## Which pressure gives Si5GeC4 (P3m1) the volume per atom we want?

Calculations with MACE-MPA-0, run in MACE, are used here to find the pressure that brings the volume per atom of Si5GeC4 (P3m1) to 12.53 Å³ within 0.07 Å³. The calculations can only be run at a fixed set of settings: 0, 8, 12 and 16 GPa.

Starting at 16 GPa, the calculation gives 11.16 Å³. It is well established that pressure lowers the volume per atom. Given that the current value is too low, 8 GPa is the natural next choice, and it yields 11.56 Å³. Closer, but not close enough. Pushing on to 0 GPa gives 12.50 Å³. That meets the target within the tolerance, so no further runs are needed.